Searching crystals of four elements for a wanted Debye temperature

We search 13 crystals of four elements for one with a Debye temperature of 435.7 K, allowing 9.0 K either way. Each candidate is calculated on its own, with MACE-MPA-0 in MACE.

Before we start, it helps to look at the volume per atom of each candidate. These values come from earlier calculations:

| candidate | volume per atom (Å³) |
|---|---|
| Al5Ni2Cu2Ir (Cm) | 14.039 |
| NbSi2GeO8 (Pm) | 9.562 |
| ZnCdSnO4 (Pmma) | 13.381 |
| NiPd2RuSi8 (Cm) | 15.255 |
| AlGa2InSb4 (P3m1) | 31.293 |
| SiGePb2O8 (Pm) | 11.664 |
| Ba2ZrNbO6 (Fm-3m) | 14.863 |
| MnFe2Ni7Pt2 (Pmmm) | 12.206 |
| K3TaNb2O9 (Cm) | 13.511 |
| ScInCu2O4 (C2/m) | 13.753 |
| Zn2CdSe2S (P1) | 24.501 |
| Ni2Pt2Si3Ge (Pm) | 14.170 |
| Ga3BP2N2 (P-4m2) | 13.826 |

To choose well, we use what earlier results show for crystals of four elements, namely that a larger volume per atom mostly comes with a lower Debye temperature.

For NiPd2RuSi8, the first one we try, the Debye temperature is 248.0 K. We are below the target, which points to a smaller volume per atom. The next candidate is NbSi2GeO8, with a volume per atom of 9.562 Å³, and it gives 817.1 K. A straight line through the last two results puts the target at a volume per atom of about 13.377 Å³. Of the crystals left, ZnCdSnO4 comes nearest, with 13.381 Å³, and it gives 376.6 K. Too low. So we look for a smaller volume per atom and choose SiGePb2O8, at 11.664 Å³. Its result is 458.4 K. If we draw a straight line through the last two results, the target falls at a volume per atom of about 12.140 Å³. The closest remaining candidate is MnFe2Ni7Pt2 (12.206 Å³), which gives 440.5 K. This is the one we were after, with the target of 435.7 K met, and the search ends after five runs.